### Choosing the share of Zr replaced by Hf for a desired density in La4Zr3O12 (R-3)

This section determines the share of Zr replaced by Hf for which La4Zr3O12 (R-3) attains a density of 7.712 g/cm³, to within 0.090 g/cm³, using PBEsol calculations in GPAW. Only the settings 0, 33.3, 66.7 and 100 % are available for the runs.

Starting at 0 %, the calculation returns 6.621 g/cm³. The search began at one of the two extreme settings, and the value obtained there was too low. This leaves only the settings on a single side as options, and 66.7 % was run next. It gave 7.759 g/cm³. This is within the tolerance, and the search ends here after two runs.